Which of these 13 crystals that contain oxygen has a band gap of 2.05 eV, within 0.20 eV? The band gap is calculated with r2SCAN in VASP 6.6.1, one candidate at a time. Earlier calculations have already provided the mean nearest-neighbour distance for all candidates. They are:

| candidate | mean nearest-neighbour distance (Å) |
|---|---|
| KScSn2O6 (Amm2) | 2.094 |
| GeCO4 (I-4) | 1.454 |
| LiNO2 (Imm2) | 1.496 |
| LaLuCO (R3m) | 2.468 |
| La2ScAlO6 (P-6m2) | 2.050 |
| SiPbO4 (I-4) | 1.704 |
| LaTi2O6 (I-42m) | 2.005 |
| NaLaScNbO6 (C2/m) | 2.088 |
| Ca2NbO4 (I4/mmm) | 2.065 |
| GeSnO4 (Pnc2) | 1.894 |
| CaMg4PbS6O24 (P-3) | 1.584 |
| BaBiO3 (R-3) | 2.267 |
| RbScTa2O6 (I-42m) | 2.122 |

Among crystals that contain oxygen, a larger mean nearest-neighbour distance has mostly gone with a smaller band gap in earlier results, and the search uses that as a guide.

First up is Ca2NbO4. Its band gap comes out at 0.00 eV. The result is below the target, so the next candidate should have a smaller mean nearest-neighbour distance. SiPbO4, with 1.704 Å, comes out at 2.31 eV. The result is above the target, so the next candidate should have a larger mean nearest-neighbour distance. LaTi2O6, with 2.005 Å, comes out at 0.00 eV. Since that is too low, we pick GeSnO4, whose mean nearest-neighbour distance is smaller at 1.894 Å. Its result is 2.10 eV. This is the crystal the search was after, found after four runs.